The aim is a volume per atom of 8.59 Å³ for Al2GaN3 (I4/mmm), within 0.02 Å³, by changing the biaxial strain in the (100) plane. Each setting was calculated with PBEsol, using Quantum ESPRESSO. Since the calculations can only be done at -2.25, -1.5, -0.75 and 0 %, the question really comes down to which of these settings gets closest.

Starting at 0 %, the value is 8.69 Å³. The current result is too high, and stretching a crystal usually gives it more volume. Putting those two together, the next setting to try was -1.5 %. It gave 8.48 Å³.

From the last two runs, a linear estimate gives about -0.71 %. Taking the nearest available setting, -0.75 %, the result is 8.58 Å³. That is close enough to 8.59 Å³, so no further runs were needed.

Below are all the runs described above, listed in the order I made them.

| strain (%) | volume per atom (Å³) |
|---|---|
| 0 | 8.69 |
| -1.5 | 8.48 |
| -0.75 | 8.58 |